Target: an extinction coefficient at 193 nm of 2.205 (tolerance 0.100) among 10 crystals that contain germanium. I run PBEsol in VASP on one candidate after another.

I collect the band gap of each candidate from earlier calculations in the table below.

| candidate | structure | band gap (eV) |
|---|---|---|
| MgBeGe2P4 | I-4 | 1.06 |
| MoGe2 | P6_222 | 0.00 |
| MgGeP2 | I-42d | 1.29 |
| CdCu2GeSe4 | I-42m | 0.00 |
| SiGe6O8 | F-43m | 2.29 |
| IrGe | Pnma | 0.00 |
| Cu2HgGeTe4 | I-42m | 0.00 |
| MoSiGe | P3_212 | 0.00 |
| Li8GeSnO8 | Amm2 | 3.21 |
| GeSiO3 | cubic perovskite | 2.38 |

In earlier results for crystals that contain germanium, band gaps and extinction coefficients at 193 nm mostly move in opposite directions, a larger band gap with a lower extinction coefficient at 193 nm. That guides which candidate I try.

I start with SiGe6O8: 1.212. Too low. I switch to a smaller band gap, choosing MgBeGe2P4 at 1.06 eV: 2.618. Linear estimate: a band gap of about 1.42 eV. Among the remaining crystals MgGeP2 comes closest at 1.29 eV. It gives 2.554. No match found. I made three runs in total. The data so far and the search rule suggest the crystal should have a band gap from 1.29 eV to 2.29 eV, but every candidate left untried falls outside that range. The closest was MgGeP2 (2.554).